**Finding the uniaxial strain along x that gives Ti (hcp) a desired energy above the undeformed crystal**

At which uniaxial strain along x does the energy above the undeformed crystal of Ti (hcp) come to 3.5 meV/atom, within a tolerance of 0.4 meV/atom? To answer this, a series of r2SCAN calculations was run in the unnamed code. Calculations are available only at +0.5, +1, +1.5, +2, +2.5 and +3 %, so the answer can be given only in terms of these settings.

Starting at +1.5 %, the first run returns 2.1 meV/atom. It is established that the energy rises as the crystal is deformed further. As the value found up to this point is too low, the search continued at +3 %, where the calculation gave 8.1 meV/atom.

The target therefore lies between the results at +1.5 % and +3 %, so the next run is made at +2.5 %, between the two, and gives 5.7 meV/atom. Since the target falls between the results at +1.5 % and +2.5 %, a setting between them, +2 %, is tried next, giving 3.7 meV/atom. No further calculation is required, as this result already lies within the tolerance.